Which of the crystals that contain magnesium meets a band gap target

Of 14 crystals that contain magnesium, which reaches a band gap of 1.296 eV (tolerance 0.200 eV)? Each candidate is calculated in turn with PBE in GPAW 26.7.0. The crystal structures were relaxed beforehand with r2SCAN. Listed below, the mean atomic mass of every candidate, known beforehand.

```
candidate           mean atomic mass (u)
MgHg5Se3S3 (P3m1)                 113.36
MgZn3S4 (Pm)                       43.59
LaYMgO4 (I4mm)                     45.16
MgZnGe2O6 (C2/c)                   33.09
Mg3ZnSe3S (Cm)                     50.91
Mg4Ta2O9 (P-3c1)                   40.21
CsMgCl3 (R-3m)                     52.71
MgO (rock salt)                    20.15
Mg3Al2S6 (R3)                      29.02
MgZnCd2S4 (P3m1)                   55.34
MgHg3S4 (Pm)                       94.29
Mg2HfGeO6 (R3)                     39.57
MgHg3 (Cu3Au type)                156.52
MgSnO2 (Imma)                      43.75
```

For crystals that contain magnesium, mean atomic mass and band gap have mostly moved in opposite directions in earlier results: a higher mean atomic mass, a smaller band gap. Candidates are picked accordingly. Run 1: Mg3ZnSe3S. Result 2.171 eV. Since the value is above the target, MgZnCd2S4 follows, with its higher mean atomic mass of 55.34 u. It gives 1.522 eV. A higher mean atomic mass should lower the result. Candidate MgHg3S4 (94.29 u) gives 0.368 eV. No crystal found. The results and the search rule place the mean atomic mass of the wanted crystal between 55.34 u and 94.29 u. None of the remaining untried candidates lies in that interval. Nearest value: 1.522 eV, for MgZnCd2S4.